Question: at which biaxial strain in the (10-10) plane does the strain normal to the plane of NaZr2BiO6 (R3) reach -0.7 %, within 0.1 %? Answered with r2SCAN calculations in the unnamed code. Runs are limited to -2, -1, +1 and +2 %.

First run at -1 %: 0.7 %. The last result is too high, and a crystal that is stretched in a plane usually gets thinner across it. The next run therefore uses +2 % and gives -1.3 %. The last two points put the target near +1.1 % on a straight line. Run at +1 %, the nearest available, gives -0.7 %. This meets the target within the tolerance, and no further runs are needed.